For TiMoGe2 (P-6m2), we look for the biaxial strain in the (0001) plane that gives a mean nearest-neighbour distance of 2.646 Å, to within 0.001 Å. Each run is a PBE calculation in Quantum ESPRESSO. The choice is restricted to 0, +0.8, +1.6 and +2.4 %, since these are the only settings at which a run can be made.

Starting at 0 %, we find 2.653 Å. Starting at an end of the range gave a value that was too high. That leaves a single direction to search in, and the next choice is +1.6 %. It yields 2.646 Å. That is close enough to the target of 2.646 Å, so we stop.